## Search among germanium-doped crystals for a given substitution energy

Among 13 germanium-doped crystals, one with a substitution energy of 3.553 eV, within 0.100 eV, is sought. The substitution energy is obtained with PBE in VASP, one candidate per run. Earlier calculations give the distance to the site's neighbours for every candidate, as shown in the following table.

| candidate | crystal structure | defect | mean distance to neighbours (Å) |
|---|---|---|---|
| Al2PN | P3m1 | Ge-doped, cell of 36 atoms | 2.452 |
| Al2GaInN4 | I-4 | Ge-doped, cell of 32 atoms | 1.928 |
| AlGa3P4 | Amm2 | Ge-doped, cell of 32 atoms | 2.452 |
| CoNi3Si8 | Pm-3m | Ge-doped, cell of 24 atoms | 2.387 |
| InCuO2 | R-3m | Ge-doped, cell of 28 atoms | 1.983 |
| ScBiTeO2 | I4mm | Ge-doped, cell of 25 atoms | 2.125 |
| GaInP2 | R-3m | Ge-doped, cell of 28 atoms | 2.690 |
| AlGaSbAs | R3m | Ge-doped, +2% biaxial strain in the (0001) plane, cell of 28 atoms | 2.525 |
| AlGa2SbAs2 | Cm | Ge-doped, cell of 36 atoms | 2.494 |
| Sc2AlGaO6 | R3 | Ge-doped, cell of 40 atoms | 2.099 |
| LaCu2Si2 | I4/mmm | Ge-doped, cell of 25 atoms | 2.514 |
| Ga4InAs3P2 | R3m | Ge-doped, cell of 40 atoms | 2.502 |
| AlN | P6_3/mmc | Ge-doped, cell of 32 atoms | 2.071 |

The candidates are germanium-doped crystals. For such germanium-doped crystals, earlier results link a larger distance to the site's neighbours with a lower substitution energy in most cases. The choice relies on this link.

Starting with Ge-doped AlGa2SbAs2, the result is 0.546 eV.

Below target. Next is Ge-doped InCuO2, chosen for its smaller distance to the site's neighbours (1.983 Å), with the result 0.740 eV.

Since the value is below the target, a crystal with a smaller distance to the site's neighbours is chosen next. This is Ge-doped Al2GaInN4 (1.928 Å), which gives 3.581 eV.

This crystal is the one that was looked for, and the search ends here.